## Tuning the in-plane stress of TiFe2Sn (Heusler) through the biaxial strain in the (001) plane

Which biaxial strain in the (001) plane puts the in-plane stress of TiFe2Sn (Heusler) at 2.013 GPa, allowing 0.400 GPa either way? Runs with LAK in VASP provide the answer. Runs were possible at a fixed set of values, namely -1, -0.5, +0.5 and +1 %.

The first run, at −0.5 %, gives −2.178 GPa. The result is too low. Basic physics says that more stretching needs more tensile stress. This makes +1 % the sensible next setting. It returns 4.185 GPa. The last two runs define a straight line. It hits the target at roughly +0.49 %. At +0.5 %, the nearest setting, the value is 2.133 GPa. That is within the tolerance, so the search ends here.